Among 12 crystals that contain germanium, the one with an effective electron mass of 0.511 mₑ, within 0.050 mₑ, was sought by calculating one candidate after another with PBEsol in GPAW.

Earlier calculations give the band gap of every candidate, and these values are collected in the following table.

```
candidate	band gap (eV)
SiGeSeS3 (P1)	1.9
La2TiGeO7 (Cmc2_1)	2.6
Ge3C5 (Cm)	0.9
Hf2Zn2GeO8 (C2/m)	2.6
Cs2Ge2I3Br3 (Cm)	0.5
GeSeS (I2_12_12_1)	1.6
Cd4Si3GeAs4P4 (P1)	0.9
SiGe2SnO8 (Pm)	1.7
Mg3ZnGe2O8 (P-3m1)	2.7
HfGeO4 (I4_1/amd)	4.0
Mg2TiGeO6 (R3)	3.3
Ga2GeS (I-42d)	0.6
```

For crystals that contain germanium, previous results indicate that the effective electron mass is mostly larger when the band gap is larger, and the search made use of this. For Cs2Ge2I3Br3, the first candidate, the calculated effective electron mass is 0.107 mₑ. To raise the value, the search moves to a larger band gap and takes Ge3C5 (0.9 eV), which gives 0.446 mₑ. Being too low, the result leads to GeSeS, a candidate with a larger band gap of 1.6 eV. Its calculation gives 0.492 mₑ. The value is close enough to 0.511 mₑ to identify this crystal as the one sought, after three runs.